### A search over crystals that contain gold for a given Young's modulus

The task is to find, among 8 crystals that contain gold, a crystal with a Young's modulus of 90.6 GPa, within 2.0 GPa. Candidates are calculated one after another with SevenNet-l3i5 in SevenNet 0.13.0.

Earlier calculations give the volume per atom for each candidate, as shown below.

| candidate | structure | volume per atom (Å³) |
|---|---|---|
| LuZrAu3Pt | Cm | 19.474 |
| AlGa3Au2 | Pn-3m | 19.594 |
| In2Cu9Au | P3m1 | 14.430 |
| Cu7Au | P-6m2 | 12.712 |
| AlInAu | half-Heusler | 21.818 |
| InAuPdSn | P3m1 | 22.082 |
| Ag3AuSn4 | Cmce | 23.817 |
| Ag3Au5Sn8 | C2/m | 23.800 |

For crystals that contain gold, earlier results indicate that a larger volume per atom mostly goes with a lower Young's modulus, and the choice of candidates is guided by this. The search opens with InAuPdSn. Its Young's modulus is 43.6 GPa. The result falls short of the target. The next candidate therefore has a smaller volume per atom: In2Cu9Au (14.430 Å³), which gives 66.3 GPa. The value is below the target, which points to a smaller volume per atom. Accordingly, Cu7Au (volume per atom 12.712 Å³) is calculated and gives 89.8 GPa. With this value the target of 90.6 GPa is met within the tolerance, and this crystal is taken as the one sought.